The pressure at which the density of SbAs3 (Pm) attains 6.30 g/cm³, within 0.01 g/cm³, was located by means of PBEsol calculations in VASP. Runs are available at 0, 0.5, 1 and 2 GPa and at no other settings.

We began at 0 GPa, which yielded 6.17 g/cm³. The next setting, 0.5 GPa, was selected on physical grounds: the value so far was too low, and pressure raises the density. This run gave 6.24 g/cm³.

A linear estimate based on the last two runs places the target near 0.93 GPa. We therefore calculated at 1 GPa, the closest available setting, and obtained 6.30 g/cm³. The result is within the tolerance, and no further runs were needed. In total the search took three runs.